We search 11 films that contain antimony for a crystal with an electron affinity of 3.98 eV, accepting deviations up to 0.05 eV. Each candidate is calculated separately with r2SCAN in VASP. Before these calculations, the crystal structures had been relaxed with PBEsol. Values of the band gap from earlier calculations are available for all candidates and are listed below.

| candidate | crystal structure | film | band gap (eV) |
|---|---|---|---|
| B2SbAs(11-20) | R3m | 8.9 Å | 0.46 |
| Al2Ga3Sb5(100) | Imm2 | 8.7 Å | 0.83 |
| IrSbTe(100) | Pca2_1 | 9.6 Å | 0.22 |
| Sn2Sb2Te5(010) | Cm | 12.4 Å | 0.47 |
| TaGe2Sb(11-20) | R3m | 3.7 Å | 0.59 |
| CaZn2SbAs(11-20) | P3m1 | 6.4 Å | 0.84 |
| Al5Sb2P3(100) | I-4m2 | 8.1 Å | 0.85 |
| GaInSbAs(11-20) | R3m | 10.8 Å | 0.88 |
| GaSb(110) | zinc blende | 8.6 Å | 0.73 |
| AlSb(11-20) | wurtzite | 10.9 Å | 1.37 |
| SrZn2Sb2(11-20) | P-3m1 | 9.0 Å | 0.97 |

Earlier results for films that contain antimony show that those with a larger band gap mostly have a smaller electron affinity, and this guides the choice of the next candidate.

1. The first candidate is Al2Ga3Sb5(100), for which the electron affinity comes out as 4.04 eV.
2. This is too high, so the next candidate should have a larger band gap. We choose Al5Sb2P3(100), whose band gap is 0.85 eV, and obtain 4.27 eV.
3. Against the expectation, the value for Al5Sb2P3(100) lies further from the target, which shows that the band gap does not determine the outcome by itself. We proceed with the search. Because the last result is too high, we move to SrZn2Sb2(11-20), whose band gap of 0.97 eV is larger. The calculation yields 2.94 eV.
4. By a straight line through the last two results, the target lies near a band gap of 0.88 eV. GaInSbAs(11-20) comes closest among the rest (0.88 eV) and gives 4.01 eV.

With this value inside the tolerance, the crystal sought has been found, and the search ends after four runs.